Finding the strain along [010] under uniaxial stress that gives Cs5Br2Cl3 (Cmmm) a chosen volume per atom

Here the task is to find the strain along [010] under uniaxial stress that brings the volume per atom of Cs5Br2Cl3 (Cmmm) to 35.33 Å³, with a tolerance of 0.03 Å³. The runs are done with vdW-DF-cx in SIESTA. Runs are possible at -1, 0, +1 and +2 %, and at no other settings.

Starting at 0 %, I find 35.49 Å³.

The value so far is too high. Since stretching a crystal usually gives it more volume, I move to -1 %, which gives 35.32 Å³. That is within the tolerance, so I stop here.